# Target mean nearest-neighbour distance for Sr2TiSnO6 (I4/m): search over strain along [001] under uniaxial stress

For Sr2TiSnO6 (I4/m), the strain along [001] under uniaxial stress is varied until the mean nearest-neighbour distance comes to 2.1064 Å within 0.0006 Å. Runs use the chgnet package with CHGNet 0.3.0+D3(BJ). Each run must use one of the following settings: -1.6, -0.8, 0, +0.8 and +1.6 %.

The search starts at 0 % with a result of 2.1023 Å.

So far the value is too low. Given that stretching a crystal usually moves its atoms apart, +1.6 % is run next and produces 2.1063 Å.

The tolerance is met, which completes the search after two runs.